# Volume per atom of YTaO4 (P2/c) as a function of pressure

The question addressed here is which pressure gives YTaO4 (P2/c) a volume per atom of 12.054 Å³, with a tolerance of 0.030 Å³. The answer is obtained from SevenNet-l3i5 calculations in SevenNet. Runs can be carried out at 0, 2.5, 5 and 7.5 GPa only.

The search begins at 0 GPa, where the result is 12.696 Å³. With the value too high, the relation that pressure lowers the volume per atom determines the side on which to continue. The run at 2.5 GPa returns 12.440 Å³. The last step went in the right direction but not far enough, so the next run is made further on, at 5 GPa. It gives 12.228 Å³. A straight line through the last two runs reaches the target at about 7.1 GPa. The nearest available setting is 7.5 GPa, which gives 12.039 Å³. This is sufficiently close to 12.054 Å³, and the search concludes at this point.